The question is at which biaxial strain in the (0001) plane the strain normal to the plane of Ga3As2P (P3m1) reaches 0.63 %, within 0.06 %. I answered it with PBE calculations in VASP. The settings available to me are -1.5, -0.75, +0.75 and +1.5 %, and nothing in between.

I started at -0.75 %. That gives 0.31 %. The current value is too low. The relevant fact here is that a crystal that is stretched in a plane usually gets thinner across it. Following it, the next setting is -1.5 %. That run gives 0.64 %. That is within the tolerance, so the search stops here. By interpolation between the runs, 0.63 % falls at about -1.477 %.